Among 13 crystals of space group P2_1/c, we look for one with a band gap of 4.89 eV, within 0.20 eV. The band gap is calculated with HSE06 using VASP, for one candidate after another. Before these calculations, the structures had been relaxed with another method, PBEsol.

The following table lists the candidates together with their mean atomic mass, which is already known.

| candidate | mean atomic mass (u) |
|---|---|
| CrInBr3 | 81 |
| NaSb | 72 |
| Ag2Te | 114 |
| HfO2 | 70 |
| La2ScInO6 | 53 |
| ZnCdSe2O6 | 43 |
| OsSbS | 115 |
| NaBS2 | 24 |
| K2Zn2O3 | 37 |
| K2Cd2O3 | 50 |
| BaSc2ZrO6 | 41 |
| PdPtSe4 | 103 |
| PbSe2O5 | 56 |

For crystals of space group P2_1/c, a higher mean atomic mass has mostly gone together with a smaller band gap in earlier results. We use this to decide which candidate to try. First we calculate PbSe2O5 and obtain 4.24 eV. Below the target: a lower mean atomic mass is needed, and ZnCdSe2O6, at 43 u, gives 4.87 eV. With this result the search ends: this crystal is the one that was looked for.